Among 12 crystals of space group R3m that contain oxygen, we look for a band gap of 2.74 eV, within 0.07 eV. Calculations with vdW-DF-cx in SIESTA handle one candidate at a time. The volume per atom of every candidate is known from previous calculations. Here they are.

| candidate | volume per atom (Å³) |
|---|---|
| ZrTiPb2O6 | 13.352 |
| ScSbO3 | 14.495 |
| InCuO2 | 13.817 |
| MgZnO2 | 12.176 |
| KBrO3 | 16.449 |
| Ca2Zn5O7 | 13.347 |
| BaTiO3 | 12.879 |
| LaSbO3 | 20.682 |
| Mg2Zn5O7 | 12.035 |
| InGaZnO4 | 12.004 |
| KNbO3 | 12.940 |
| KNO3 | 15.110 |

In earlier results for crystals of space group R3m that contain oxygen, those with a larger volume per atom mostly had a larger band gap. This rule shapes which candidate comes next.

1. First up is BaTiO3, with a result of 2.24 eV.
2. This is below the target. A candidate with a larger volume per atom should help, and ScSbO3 has one, at 14.495 Å³. Its result is 2.80 eV.

This crystal matches 2.74 eV closely enough. The search is over.